This section reports on a search for the share of Si replaced by Ge at which Si (C2/m) attains a lattice parameter b of 3.86 Å, with a tolerance of 0.01 Å. All runs use MACE-MPA-0 in MACE 0.3.16. The runs are restricted to 0, 37.5, 62.5, 75 and 100 %, and no other settings are available.

The initial run was made at 37.5 % and produced 3.91 Å. To determine the direction of change, given that the value is too high, a second run was made at 0 %. It produced 3.84 Å. The available settings do not permit a result within the tolerance. The results for 0 % and 37.5 %, which are adjacent, bracket the target of 3.86 Å without either falling inside the tolerance. The setting 0 % comes nearest, with 3.84 Å, and linear interpolation gives an estimate of about 11 % for the target.